For MoO3 (single layer), the aim is an electron affinity of 6.71 eV, within 0.02 eV. The question is what biaxial strain in its plane gets there, and PBE calculations in VASP 6.6.1 answer it. Not every setting is open to calculation. Runs can be carried out at -1.6, -0.8, 0, +0.8 and +1.6 % only.

The first run, at 0 %, gives 6.62 eV. The value is below the target. With a single point the direction is unclear, so the next run is at +0.8 %, giving 6.54 eV. A linear estimate puts the target at about −0.90 %. With −0.8 % as the closest available setting, the calculation returns 6.70 eV. That is within the tolerance, so the search ends after three runs.